Matching a wanted elastic constant C12 within crystals that contain gallium

The elastic constant C12 should be 47.1 GPa, within 3.0 GPa. Candidates: 9 crystals that contain gallium, calculated in turn with CHGNet 0.3.0 in the chgnet package. The table lists the mean nearest-neighbour distance of each candidate, taken from earlier calculations.

| candidate | structure | mean nearest-neighbour distance (Å) |
|---|---|---|
| Ga4As3P | P-43m | 2.416 |
| Ga4SbAs3 | P-43m | 2.532 |
| GaInAs2 | P3m1 | 2.544 |
| Ga2BAs3 | P3m1 | 2.279 |
| GaSb | wurtzite | 2.687 |
| MnGaCo2 | Heusler | 2.477 |
| GaSb | R-3m | 2.597 |
| Ga3As2N | P3m1 | 2.238 |
| Sr2VGaO6 | Fm-3m | 2.086 |

For crystals that contain gallium, earlier results link mean nearest-neighbour distance and elastic constant C12: where the mean nearest-neighbour distance is larger, the elastic constant C12 is mostly lower. This sets the order of the search. Starting with Ga3As2N: 54.9 GPa. Above target. Next is Ga2BAs3, with a larger mean nearest-neighbour distance of 2.279 Å: 66.0 GPa. The result for Ga2BAs3 moved away from the target, against the rule of thumb. Mean nearest-neighbour distance is not all that counts. The search continues. To bring the value down, Ga4As3P is chosen for its larger mean nearest-neighbour distance (2.416 Å). Result: 47.9 GPa. This crystal matches the target within the tolerance, which ends the search after three runs.